# Effect of strain along [111] under uniaxial stress on the minimum direct gap of GaN (zinc blende)

At which strain along [111] under uniaxial stress does the minimum direct gap of GaN (zinc blende) reach 1.73 eV, within 0.01 eV? Calculations with LDA in GPAW answer this question. Runs are restricted to 0, +0.75, +1.5 and +2.25 %, and no intermediate settings can be computed.

A first run at +0.75 % results in 1.79 eV. One run leaves the direction open, and the value is too high. The second run, at +1.5 %, gives 1.73 eV. This lies within the tolerance, and the search ends here.